This search looked for a crystal among 15 crystals with the rock-salt structure with a maximum zone-centre phonon frequency without LO shift of 507 cm⁻¹, within 10 cm⁻¹. The maximum zone-centre phonon frequency without LO shift was computed one candidate at a time, with PBE in VASP.

Before the search began, the mean atomic mass of each candidate was known. It is given below.

\begin{tabular}{lr}
\hline
candidate & mean atomic mass (u) \\
\hline
NdTe & 135.9 \\
YS & 60.5 \\
HoAs & 119.9 \\
TiO & 31.9 \\
TiC & 29.9 \\
GaN & 41.9 \\
AlSb & 74.4 \\
SrO & 51.8 \\
LuN & 94.5 \\
MgTe & 76.0 \\
CrC & 32.0 \\
TiN & 30.9 \\
CdSe & 95.7 \\
YAs & 81.9 \\
RbF & 52.2 \\
\hline
\end{tabular}

Earlier results showed a trend for crystals with the rock-salt structure: those with a higher mean atomic mass mostly had a lower maximum zone-centre phonon frequency without LO shift. This guided which candidate was tried.

1. For the first candidate, SrO, the maximum zone-centre phonon frequency without LO shift was 193 cm⁻¹.
2. The value was too low. The next candidate therefore had a lower mean atomic mass: TiC, with 29.9 u, which gave 513 cm⁻¹.

This identified the crystal that had been sought, so no more candidates were checked.